### Finding the biaxial strain in the (0001) plane that gives MgCdSiGeO6 (R3) a chosen band gap

For MgCdSiGeO6 (R3), the aim is a band gap of 5.8 eV, within 0.1 eV. The biaxial strain in the (0001) plane is varied, and each setting is calculated with PBE0@PBE in GPAW 26.7.0. Before these calculations, all structures had been relaxed with r2SCAN. The accessible settings are limited to -3, -1.5, 0, +1.5 and +3 %.

The initial run is made at +1.5 % and gives 5.4 eV. The value so far falls short of the target. To find the direction, a second run is made at −1.5 %, which gives 5.8 eV. The target is reached at −1.5 %, where the value is 5.8 eV. Altogether two runs were made.